### A target density among crystals that contain phosphorus

Which of the 14 crystals that contain phosphorus has a density of 4.292 g/cm³, within 0.100 g/cm³, is found by calculating candidates in turn with optB88-vdW in CP2K. The candidates, with their known mean atomic mass:

| candidate | structure | mean atomic mass (u) |
|---|---|---|
| WMoP2I2 | Pmc2_1 | 99.26 |
| Al4SbAs2P | Cm | 51.31 |
| La4P3Te | Pm-3m | 97.02 |
| LiZnP | half-Heusler | 34.43 |
| BP | Fmm2 | 20.89 |
| ZnSnP2 | P-4m2 | 61.51 |
| AlP | zinc blende | 28.98 |
| BP | P6_3/mmc | 20.89 |
| CaPCl | I4mm | 35.50 |
| Ga2PN | P3m1 | 46.11 |
| BaSnPCl | R3m | 80.62 |
| SnPSe3 | C2/m | 77.32 |
| AlB7P2N6 | Pm | 15.54 |
| Ga4AsPN2 | P2_1 | 51.60 |

Within crystals that contain phosphorus, earlier results show that candidates with a higher mean atomic mass mostly have a higher density. The next candidate is chosen accordingly.

The search begins with Al4SbAs2P, which gives 3.496 g/cm³. Too low. Next is a crystal with a higher mean atomic mass, namely ZnSnP2 (61.51 u), which gives 4.331 g/cm³. The tolerance is met, and the search ends with this crystal.